Lattice parameter c of Be (hcp) as a function of share of Be replaced by Ti

The aim is to set the share of Be replaced by Ti so that Be (hcp) reaches a lattice parameter c of 4.2582 Å, to within 0.0100 Å. Calculations with PBE in VASP 6.6.1 are used for this. We can only run the calculations at 0, 25, 50, 75 and 100 %.

We start at 75 %. The result is 4.5982 Å. That is too high. One run cannot show which way to go, so we try a second setting, at 50 %. It gives 4.2831 Å. The value moved towards the target but did not reach it. So we carry on to 0 %. It gives 3.5708 Å. Since the target falls between the values at 0 % and 50 %, we pick 25 % next. It yields 4.2548 Å. This is within the tolerance, so the search ends.